Ni6SiGe (P4/mmm): the biaxial strain in the (001) plane for a given density

The question is which biaxial strain in the (001) plane brings the density of Ni6SiGe (P4/mmm) to 9.121 g/cm³ within 0.010 g/cm³. It is answered by runs with PET-OMAD-S in UPET. Runs are possible only at -3, -2, -1 and 0 %.

The first run, at -1 %, gives 8.923 g/cm³. So far the value is too low. It is known that stretching a crystal usually lowers its density. This points to -3 % as the next setting. The result is 9.125 g/cm³. This is within the tolerance. The search ends. An exact value of 9.121 g/cm³ would lie at about -2.96 %, by interpolation between the runs.